The question here is which biaxial strain in its plane brings the mean nearest-neighbour distance of WMoSe4 (single layer) to 2.5153 Å, with a tolerance of 0.0005 Å. The runs were done with PBEsol in GPAW 26.7.0. We can run the calculations at -0.5, 0, +0.5 and +1 %, and at no other settings.

We start at +0.5 % and obtain 2.5216 Å. Our value is too high. It is known that stretching a crystal usually moves its atoms apart. Following that, we try -0.5 % and obtain 2.5153 Å. This meets the target of 2.5153 Å within the tolerance, so no further runs are needed. In total the search took two runs.